For Zr2Ge2TeO (P4mm), we look for the pressure that brings the density to 7.163 g/cm³, within 0.030 g/cm³. The runs are done with PBE in CP2K 2026.2. Runs can only be done at 0, 2.5, 5, 7.5 and 10 GPa. Nothing in between is available.

A first run at 0 GPa gives a value of 6.828 g/cm³. We know that pressure raises the density. With the value so far too low, the next setting to try is 5 GPa. It gives 7.147 g/cm³. This lies within the tolerance, and the search ends.